Finding the strain along [1-100] under uniaxial stress that gives VSnS4 (P-3m1) a chosen volume per atom

Using PBE+D3(BJ) in GPAW, we look for the strain along [1-100] under uniaxial stress that brings the volume per atom of VSnS4 (P-3m1) to 19.649 Å³, within 0.006 Å³. Calculations are available at -0.5, 0, +0.5 and +1 % and at no other settings.

At −0.5 %, the first run gives a value of 19.573 Å³.

We know that stretching a crystal usually gives it more volume. With the current value too low, this points to +0.5 % as the next setting, which gives 19.649 Å³.

This meets the tolerance, and the search finishes.